# Screening crystals of three elements for a given minimum direct gap

Target: a minimum direct gap of 2.5 eV, within 0.2 eV. Candidates: 12 crystals of three elements. Each is calculated in turn with PBE+D3(BJ) in CP2K 2026.2. The crystal structures come from an earlier relaxation with r2SCAN.

The mean atomic mass of each candidate is already known:

| candidate | structure | mean atomic mass (u) |
|---|---|---|
| AlGa2N3 | Imm2 | 34.7 |
| Al3SbAs2 | I-4m2 | 58.8 |
| Mg2Ge3O8 | C2/m | 30.3 |
| K5NaS3 | P-62m | 35.0 |
| Si2N2O | Cmc2_1 | 20.0 |
| In2Ge2O7 | Fd-3m | 44.3 |
| SiGe5N8 | Pm | 35.9 |
| Ga3PN2 | Imm2 | 44.7 |
| NaBF4 | Cmcm | 18.3 |
| Zn3SeS2 | P3m1 | 56.5 |
| Al2In3Sb5 | C2 | 100.7 |
| LiInTe2 | I-42d | 94.2 |

For crystals of three elements, earlier results indicate that the minimum direct gap is mostly smaller where the mean atomic mass is higher. The search uses this to decide which candidate to try.

Starting with Mg2Ge3O8 gives a minimum direct gap of 3.5 eV. Too high. Next is a crystal with a higher mean atomic mass, In2Ge2O7 at 44.3 u. Result: 1.5 eV. A straight line through the last two results puts the target at a mean atomic mass of about 37.3 u. Of the candidates left, SiGe5N8 comes nearest, with 35.9 u. It gives 2.6 eV. This is the one that was looked for, with the target of 2.5 eV met.